Data on NbB2 (P6/mmm): thickness of a film with (10-11) faces and the resulting surface energy

The question is which thickness of a film with (10-11) faces gives NbB2 (P6/mmm) a surface energy of 2.48 J/m², within 0.02 J/m². It is answered by calculations with PBEsol, carried out in the unnamed plane-wave code. Calculations are available only at the following settings: 4.2, 8.3, 12.5 and 16.6 Å.

The first run, at 8.3 Å, gives 2.18 J/m². Too low so far. To find out which way to move, a second run is made at 12.5 Å, and it yields 2.15 J/m². The last step went the wrong way, so the next run is at 4.2 Å, on the other side. It gives 2.47 J/m². That is close enough to 2.48 J/m², and no further runs are made. In total three runs were needed.

The complete record of these runs follows, arranged in the order in which they were performed.

```
thickness (Å)  surface energy (J/m²)
8.3                             2.18
12.5                            2.15
4.2                             2.47
```